Calculations with PET-OMat-S in UPET 0.3.1 are used to find the strain along [0001] under uniaxial stress at which TaN (WC type) has a maximum zone-centre phonon frequency without LO shift of 483 cm⁻¹. A deviation of up to 2 cm⁻¹ is accepted. Runs can only be done at 0, +1.2, +2.4 and +3.6 %.

The first setting is 0 %, and it gives 529 cm⁻¹.

The first run used a setting at one end of the range, and its result was too high. Only settings on one side of it remain. The next run uses +1.2 % and gives 513 cm⁻¹.

A straight line through the last two runs reaches the target at about +3.5 %. The nearest available setting is +3.6 %, which gives 483 cm⁻¹.

That meets the target within the tolerance, so the search finishes with three runs.